Calculations with rev-vdW-DF2 in VASP are used to find the biaxial strain in the (100) plane at which the effective hole mass of W2Mo2TeSe7 (Pm) comes to 1.07 mₑ, within 0.01 mₑ. Only the settings -1.5, -0.75, 0, +0.75 and +1.5 % are available for the runs.

A first run was made at +0.75 %, giving 0.95 mₑ. A second run at +1.5 % was needed, because the value was too low and one run alone gives no direction. It yielded 0.89 mₑ. According to a straight line through the last two points, the target lies at about -0.75 %. A run at the nearest setting, -0.75 %, yielded 1.07 mₑ. As the target is reached within the tolerance, the search is stopped. Three runs were made in all.